The biaxial strain in the (110) plane needed for a chosen maximum zone-centre phonon frequency without LO shift in TaAl3 (I4/mmm)

For TaAl3 (I4/mmm), which biaxial strain in the (110) plane brings the maximum zone-centre phonon frequency without LO shift to 402.7 cm⁻¹, within 3.0 cm⁻¹? We calculate it with PBEsol, using the unnamed plane-wave code. The available runs are at -3.6, -2.4, -1.2 and 0 % only.

We start at 0 % and get 360.0 cm⁻¹.

The first run used a setting at the end of the range. Its result was too low. Only settings on one side remain. The next run uses -2.4 %. It gives 404.6 cm⁻¹. That lands within the tolerance around the target 402.7 cm⁻¹, and we stop.